# Finding the biaxial strain in the (001) plane that gives RuSi (CsCl type) a chosen density

For RuSi (CsCl type), we want the biaxial strain in the (001) plane that gives a density of 8.50 g/cm³ within 0.02 g/cm³. Calculations with PBEsol in VASP settle this. Keep in mind that runs can be done only at -1.6, -0.8, 0, +0.8 and +1.6 %.

At 0 %, the first result is 8.70 g/cm³. The current result is too high. We know that stretching a crystal usually lowers its density, so we move to +1.6 %, and the value there is 8.50 g/cm³. That is close enough to the target of 8.50 g/cm³, and the search stops.